Which of 12 crystals of four elements has a minimum direct gap of 0.9 eV, within 0.1 eV? We calculate the minimum direct gap one candidate at a time with WC in Quantum ESPRESSO. Structural relaxation was done separately, with PBEsol.

Known values of mean atomic mass for all candidates:

| candidate | structure | mean atomic mass (u) |
|---|---|---|
| HfTi2SnO8 | P2 | 43 |
| MgZn3CdSe5 | R3m | 73 |
| LaYSc2O6 | P4/mmm | 41 |
| MgAlGaO4 | R3m | 26 |
| Sc2GaInO6 | P-3m1 | 37 |
| BaSrTi2O6 | Fm-3m | 42 |
| GaInAsP | Cm | 73 |
| Bi4BrNO4 | C2/m | 99 |
| Sc3Zn2GaO8 | R-3m | 33 |
| YGa2InO6 | R3 | 44 |
| ScGaIn2N4 | P-42m | 50 |
| SrZrCO | P3m1 | 52 |

For crystals of four elements, earlier results mostly pair a higher mean atomic mass with a smaller minimum direct gap. Candidates are picked with this in mind.

First up is LaYSc2O6: 2.5 eV.

Too high. Moving to a higher mean atomic mass, we try MgZn3CdSe5 (73 u) and get 0.9 eV.

Here the search ends, since this is the crystal that was looked for.